Which of 14 crystals of space group P4/mmm has an elastic constant C13 of 67.0 GPa, within 5.0 GPa? To find out, we calculate the elastic constant C13 with PET-MAD-S 1.6 in UPET, one candidate at a time. Previous calculations provide a starting point: the volume per atom of each candidate, shown here.

| candidate | volume per atom (Å³) |
|---|---|
| Sr2ZrHfO6 | 14.08 |
| Cs2LiAlI6 | 40.14 |
| Al5RuW2 | 14.79 |
| HfWC2 | 11.15 |
| Y2Sc5AlN8 | 11.90 |
| CuGePF | 14.86 |
| Cd3PtTeSe3 | 22.79 |
| TiCuRu2 | 13.70 |
| Rb2CaZnF6 | 15.79 |
| WMoO6 | 13.65 |
| TaVAl6 | 15.02 |
| BaSrLi2H6 | 11.86 |
| InH2F | 15.03 |
| GaBiN2 | 13.58 |

For crystals of space group P4/mmm, earlier results show that volume per atom and elastic constant C13 tend to move in opposite directions: a larger volume per atom mostly means a lower elastic constant C13. We use this to pick the next candidate. The first candidate is Cd3PtTeSe3, with an elastic constant C13 of 41.2 GPa. Since the value falls short, we look for a smaller volume per atom and choose Rb2CaZnF6, with 15.79 Å³. Its result is 34.6 GPa. With Rb2CaZnF6, the value moved away from the target rather than toward it. The volume per atom is a guide, not the whole answer, so we carry on. Since the value falls short, we look for a smaller volume per atom and choose HfWC2, with 11.15 Å³. Its result is 123.5 GPa. The last two results, joined by a straight line, reach the target at a volume per atom of about 14.10 Å³. Among the remaining crystals, Sr2ZrHfO6 is nearest with 14.08 Å³, giving 70.4 GPa. That matches the target of 67.0 GPa, so this crystal is the one the search was after.